**Tuning of the band gap of Li2Ta3NbAg2O12 (R3) by biaxial strain in the (0001) plane**

For Li2Ta3NbAg2O12 (R3), the biaxial strain in the (0001) plane giving a band gap of 2.11 eV within 0.01 eV is located with PBE calculations in SIESTA. All structures had been relaxed with PBEsol before the values were calculated. Only -1.6, -0.8, 0, +0.8 and +1.6 % are supported as settings for new runs.

Starting at 0 %, the result is 2.05 eV. Too low. A second run at +0.8 % is needed to establish the direction and gives 2.08 eV. The linear estimate based on the last two runs is +1.60 %. Taking the nearest available setting, +1.6 %, yields 2.11 eV. This is within the tolerance, and the search ends.